Screening crystals that contain indium for a target shear modulus

The aim is to find which of 10 crystals that contain indium has a shear modulus of 85 GPa, within 3 GPa. The shear modulus is calculated with r2SCAN in VASP 6.6.1, one candidate at a time. From earlier calculations, the candidates have the following volumes per atom.

| candidate | volume per atom (Å³) |
|---|---|
| InAu3 (Cu3Au type) | 18.428 |
| AlIn3P4 (P-43m) | 24.271 |
| Cs2InAgBr6 (Fm-3m) | 33.886 |
| Ga2InAs3 (I-4m2) | 24.597 |
| InW3 (Fm-3m) | 16.906 |
| In4PN3 (P-43m) | 17.869 |
| Sc3InN4 (C2/m) | 11.778 |
| In2Ru (Fddd) | 18.359 |
| InAlN2 (P-4m2) | 12.785 |
| InTlSe2 (I4/mcm) | 28.819 |

In crystals that contain indium, earlier results link a larger volume per atom mostly to a lower shear modulus. This trend guides which candidate comes next.

1. First, InTlSe2 is calculated: 14 GPa.
2. To raise the result, InW3 is chosen for its smaller volume per atom of 16.906 Å³. It gives 58 GPa.
3. Since the value falls short of the target, Sc3InN4 follows, with a smaller volume per atom (11.778 Å³) and a result of 139 GPa.
4. A straight line through the last two points meets the target at a volume per atom of about 15.197 Å³, so InAlN2 (12.785 Å³) is next. It gives 85 GPa.

The result is within tolerance, and the search ends with this crystal after four runs.